For W7Mo (P-4m2), the aim is to find the strain along [110] under uniaxial stress at which the uniaxial stress comes to 8.45 GPa, within 0.90 GPa, using PET-OMat-S calculations in UPET 0.3.1. Only the settings -3, -1.5, +1.5 and +3 % were available for the runs.

With +1.5 % as the first setting, the result is 4.24 GPa. It is known that more stretching needs more tensile stress. With the present value too low, the next run therefore uses +3 %, which yields 8.15 GPa. Since this result is close enough to the target of 8.45 GPa, the search ends.